### Screening crystals that contain fluorine for a given band gap

The question here is which of 12 crystals that contain fluorine has a band gap of 3.02 eV, within 0.20 eV. The band gap was calculated with WC in Elk 10.4.9, for one candidate at a time. All structures were taken from an earlier relaxation with PBEsol. For all candidates, the mean atomic mass is already known. The values are given in the following table.

| candidate | structure | mean atomic mass (u) |
|---|---|---|
| CaF2 | fluorite | 26 |
| CsCdF3 | cubic perovskite | 60 |
| CdF2 | fluorite | 50 |
| ScF3 | ReO3 type | 25 |
| K2PtF6 | P-3m1 | 43 |
| KF | rock salt | 29 |
| CsPbF3 | cubic perovskite | 79 |
| Gd2CF2 | P-3m1 | 73 |
| TaO2F | P4/mmm | 58 |
| BaNaF3 | cubic perovskite | 43 |
| KBaF3 | cubic perovskite | 47 |
| CsHgF3 | cubic perovskite | 78 |

Earlier results for crystals that contain fluorine show that those with a higher mean atomic mass mostly have a smaller band gap. We use this to guide the choice of candidates. We started with Gd2CF2, which gives 0.65 eV. Since the result is too low, we moved to a lower mean atomic mass and calculated CdF2 (50 u), obtaining 2.94 eV. The search is complete: this is the crystal being looked for.